The target is a density of 8.34 g/cm³ for VFeSb (half-Heusler), within 0.02 g/cm³. The corresponding pressure is located by a sequence of PET-MAD-S 1.6 calculations in UPET. The set of settings at which runs are possible is limited to 0, 2, 4, 6 and 8 GPa.

A first calculation at 0 GPa gives 7.98 g/cm³.
The current value is too low. It is known that pressure raises the density. The search therefore moves to 2 GPa, which yields 8.08 g/cm³.
The straight line through the two most recent results meets the target at roughly 7.2 GPa. At 8 GPa, the nearest setting that can be used, the calculation gives 8.34 g/cm³.
This value meets the target of 8.34 g/cm³ within the tolerance, and no further run is needed.